At what thickness of a film with (11-20) faces does the mean nearest-neighbour distance of AlBAsN (R3m) reach 1.717 Å, within 0.001 Å? Calculations with PET-OMAD-S in UPET were used to find out. Calculations are available only at the following settings: 4.9, 6.5, 8.1 and 9.8 Å.

The search begins at 8.1 Å, which gives 1.731 Å.

The value is above the target. With only one point the direction is not yet known, so we tried 4.9 Å next and got 1.710 Å.

The results at 4.9 Å and 8.1 Å fall on either side of the target. A run at 6.5 Å, in between, gives 1.717 Å.

The search is finished: the result lies within the tolerance, reached in three runs.